# Matching a wanted minimum direct gap within films that contain sulfur

Which of these 14 films that contain sulfur has a minimum direct gap of 2.649 eV, within 0.090 eV? The minimum direct gap is calculated for one candidate at a time with PBEsol in VASP 6.6.1. Earlier calculations give the mean nearest-neighbour distance for each candidate:

| candidate | crystal structure | film | mean nearest-neighbour distance (Å) |
|---|---|---|---|
| Mg2ZnS3(11-20) | P-3m1 | 3.6 Å | 2.308 |
| RbInS2(110) | I-42d | 10.4 Å | 2.619 |
| AgAuS(100) | Cmcm | 4.5 Å | 2.325 |
| Ge4SnTe4S(11-20) | R3m | 6.3 Å | 2.630 |
| Zn5TeSeS3(100) | Imm2 | 5.9 Å | 2.338 |
| ZrTiS4(010) | P2_1/m | 7.3 Å | 2.316 |
| HfSO(001) | P2_13 | 5.6 Å | 2.092 |
| BaS(11-20) | NiAs type | 8.7 Å | 3.009 |
| Pb4TeSeS2(100) | C2/m | 21.1 Å | 2.879 |
| CuSbS2(100) | Pnma | 6.0 Å | 2.347 |
| Pb2SeS(11-20) | P3m1 | 10.1 Å | 2.752 |
| MgZn3S4(100) | Pmn2_1 | 7.7 Å | 2.283 |
| Mg2Cd2HgS5(11-20) | R3m | 6.1 Å | 2.435 |
| AlAgS2(110) | I-42d | 8.0 Å | 2.278 |

The choice is guided by earlier results for films that contain sulfur. There, crystals with a larger mean nearest-neighbour distance mostly had a smaller minimum direct gap.

For BaS(11-20), the first candidate, the calculation gives 2.056 eV. The value falls short, so we pick Pb2SeS(11-20), with a smaller mean nearest-neighbour distance of 2.752 Å. Its result is 1.397 eV. With Pb2SeS(11-20) the result moved further from the target, so the mean nearest-neighbour distance is only a rough guide. We continue. Since the result is too low, we turn to Zn5TeSeS3(100), which has a smaller mean nearest-neighbour distance (2.338 Å). It gives 1.464 eV. The last result sits below the target. Next comes HfSO(001), with its smaller mean nearest-neighbour distance of 2.092 Å, and it gives 2.687 eV. Found it after four runs. The search ends.